This search aims to identify, among 10 crystals that contain silicon, one whose density equals 2.0 g/cm³ within 0.3 g/cm³. The density of each candidate is computed individually with PBE in the unnamed plane-wave code. The mean atomic mass is already known for each candidate and is listed in the following table.

```
candidate   structure  mean atomic mass (u)
TaNbWSi6           P2                 69.58
SiGe4Pb3        P-43m                117.53
Ni5Pt3Si8          Cm                 68.96
TiTaSi3Ge          C2                 64.28
Al4SiC2           R3m                 22.86
Ge2SiN4        P2_1/m                 32.77
Zr3TiAl3Si         Pm                 53.82
SiO2           P6_322                 20.03
ZrPtSi           Pnma                104.80
WSiAs          P4/nmm                 95.62
```

In earlier results for crystals that contain silicon, the densities and mean atomic masses mostly rise together: a higher mean atomic mass goes with a higher density. The search draws on this. Beginning with Ni5Pt3Si8, the calculation yields a density of 8.5 g/cm³. As the value is too high, a candidate with a lower mean atomic mass is selected, namely SiO2, with 20.03 u. Its result is 2.1 g/cm³. This crystal is therefore the one sought, and the search ends here.